**Adjusting share of Si replaced by Ge to reach a target band gap in Si2N2O (Cmc2_1)**

To find the share of Si replaced by Ge at which Si2N2O (Cmc2_1) has a band gap of 7.1 eV within 0.1 eV, runs at several settings are calculated with PBE0@PBE in GPAW. Structural relaxation was done beforehand with PBE, a different method from that of the calculations themselves. Calculations are available only at 0, 25, 50, 75 and 100 %.

The search begins at 75 %, which gives 5.3 eV.

The result lies below the target. Since one run cannot show the direction, a second one is made at 25 %. It yields 6.4 eV.

That moved toward the target without reaching it. The next run goes further, to 0 %, and gives 7.1 eV.

Since the value is now within the tolerance, no further runs are needed. The search took three runs in all.

The table below lists all of these runs in the order in which they were made.

| share replaced (%) | band gap (eV) |
|---|---|
| 75 | 5.3 |
| 25 | 6.4 |
| 0 | 7.1 |